Among 9 crystals of three elements, we seek one with a maximum zone-centre phonon frequency without LO shift of 278 cm⁻¹ within 5 cm⁻¹. The maximum zone-centre phonon frequency without LO shift is calculated for one candidate at a time with PET-OMat-S in UPET 0.3.1.

For each candidate, the volume per atom has been determined in earlier calculations. These values are collected below.

```
candidate	structure	volume per atom (Å³)
Ta2MoC3	C2/m	11.0
Ti6SeS5	P-6m2	15.2
K3Cd2Cl7	I4/mmm	30.2
MgHgTe2	I-42d	35.6
FeNi2Pd	P4/mmm	12.3
Ti2AlAs3	P-6m2	18.1
CdPbS2	P3m1	30.8
Ni4HgGe	P-6m2	13.1
TbYGa4	P6/mmm	21.2
```

Within crystals of three elements, a larger volume per atom has mostly been found together with a lower maximum zone-centre phonon frequency without LO shift in previous results, and this observation informs which candidate is examined next.

The search starts with TbYGa4, which gives 263 cm⁻¹. The result being too low, the search proceeds to Ti2AlAs3, whose volume per atom of 18.1 Å³ is smaller. It returns 280 cm⁻¹. This crystal is therefore the one sought, and the search ends after two runs.